Target: a formation energy of -0.3393 eV/atom for YNi5 (P6/mmm), within 0.0200 eV/atom. To get there, the share of Ni replaced by Pt is changed and each run is calculated in UPET 0.3.1 with PET-OMat-S. The available settings are 0, 60, 80 and 100 %, and no others can be run.

At 80 % the result is -0.6823 eV/atom. The value is below the target. To learn the direction, 60 % is tried next and gives -0.6273 eV/atom. Continuing past the last setting, 0 % is tried and yields -0.3258 eV/atom. That is within the tolerance of the target, so the search stops here. Exactly -0.3393 eV/atom lies at about 2.7 % by interpolation between runs.